Search among 14 crystals of 5 elements for one with a formation energy of -0.399 eV/atom, with a tolerance of 0.090 eV/atom. The formation energy of each candidate is calculated in turn, with r2SCAN in GPAW 26.7.0.

For guidance, the table gives the known mean atomic mass of every candidate.

```
candidate              mean atomic mass (u)
Cu2HgSnSeS3 (Cm)                         78
Mg2Cd2HgTe3Se2 (C2)                     101
In6Ni2CuAg3Au3 (R3)                     119
RbKNaInCl6 (F-43m)                       48
ZnCuAgGeS4 (I-4)                         55
Cs2InAgCl4F2 (I4/mmm)                    67
CdCu4HgSn2Te8 (Amm2)                    114
Zr3Hf3SN6O2 (Cm)                         64
In2CdSnAs2P2 (Fmm2)                      84
Zn2CdHg5Se4S4 (Amm2)                    106
Cs2AgAuBr2Cl4 (Fmmm)                     87
LuYSc2Ta4O16 (C2)                        56
Ti2TaPd3SiGe2 (Pm)                       85
BaSrMgTeO6 (F-43m)                       47
```

Within crystals of 5 elements, earlier results mostly pair a higher mean atomic mass with a higher formation energy. The selection follows this.

1. Starting with In6Ni2CuAg3Au3, the result is -0.084 eV/atom.
2. Above target, so the next pick is CdCu4HgSn2Te8, whose mean atomic mass, 114 u, is lower. Result: -0.242 eV/atom.
3. The linear estimate from the last two results is a mean atomic mass of about 109 u. Of the crystals left, Zn2CdHg5Se4S4, at 106 u, is nearest, and it gives -0.478 eV/atom.

This is the crystal we were looking for, so the search stops here.